We look for a crystal with a volume per atom of 16.758 Å³, give or take 0.700 Å³, among 12 crystals of space group Cm. Each candidate is calculated in turn with MACE-MPA-0 in MACE 0.3.16. Below are the candidates together with their known mean atomic mass.

| candidate | mean atomic mass (u) |
|---|---|
| Zn4Se3O | 64.30 |
| ZnHgSe2 | 105.98 |
| Hf2Al3Cu | 83.58 |
| V3MnAl2B4 | 30.50 |
| Zr2Nb3C2N3 | 52.72 |
| Si2GeSn | 61.88 |
| Ti4SiGe3 | 54.68 |
| InCd2AgSe4 | 95.42 |
| Si2Ge2Sn | 64.03 |
| CdSiGe2S5 | 49.56 |
| Nb2VN3 | 46.46 |
| PdPt7Si4Ge4 | 117.18 |

Earlier results suggest a useful rule for crystals of space group Cm: those with a higher mean atomic mass mostly have a larger volume per atom. The search followed this rule.

First we calculate Zn4Se3O and obtain 20.307 Å³.

Since the value is too high, the next choice is Zr2Nb3C2N3, with a lower mean atomic mass of 52.72 u. Its result is 11.731 Å³.

A linear estimate from the last two results gives a mean atomic mass of about 59.51 u. The closest remaining candidate is Si2GeSn, at 61.88 u. It gives 24.535 Å³.

A straight-line estimate through the latest two results gives a mean atomic mass of about 56.32 u. Of the candidates not yet calculated, Ti4SiGe3 lies nearest, at 54.68 u, and yields 17.204 Å³.

Since this crystal meets the target, we stop here.